Searching crystals that contain gallium for a wanted elastic constant C11

Question for this entry: which of the 15 crystals that contain gallium reaches an elastic constant C11 of 90 GPa (within 10 GPa)? Each candidate gets its own PET-OMAD-S calculation in UPET. Earlier calculations give the following formation energies for the candidates:

| candidate | formation energy (eV/atom) |
|---|---|
| SrGa2P2 (P6_3/mmc) | -0.673 |
| ScGaInN3 (P3m1) | -0.662 |
| AlGa2In2Sb5 (R3m) | -0.086 |
| Y2Sc2GaN5 (R3m) | -1.557 |
| Sc2AlGaN4 (P4/mmm) | -1.310 |
| AlGaBi2 (P4/mmm) | 0.155 |
| GaInSb2 (R-3m) | 0.021 |
| Ga2PN (R3m) | -0.253 |
| Ga6SbAs4P (R3) | -0.277 |
| MgGaAgPt (F-43m) | -0.357 |
| Al2GaAs2P (P3m1) | -0.429 |
| GaAlAs2 (P3m1) | -0.365 |
| GaIn4As5 (I-4m2) | -0.208 |
| Al3GaIn4N8 (P3m1) | -0.543 |
| Ga3AsP2 (P3m1) | -0.366 |

I go by a trend among crystals that contain gallium: a higher formation energy usually comes with a lower elastic constant C11. I started with Ga6SbAs4P and got 115 GPa. The result is above the target, so I picked Ga2PN, with a higher formation energy of -0.253 eV/atom. Result: 179 GPa. I expected Ga2PN to come closer, but it moved away. The formation energy does not tell the whole story. To bring the value down I chose GaInSb2, whose formation energy of 0.021 eV/atom is higher. Its result is 77 GPa. By a straight line through the last two points, the target lies at a formation energy of about -0.014 eV/atom. Of the candidates left, AlGa2In2Sb5 is closest with -0.086 eV/atom. It gives 78 GPa. To bring the value up I chose GaIn4As5, whose formation energy of -0.208 eV/atom is lower. Its result is 93 GPa. Good enough: this crystal meets the target, and it took five runs.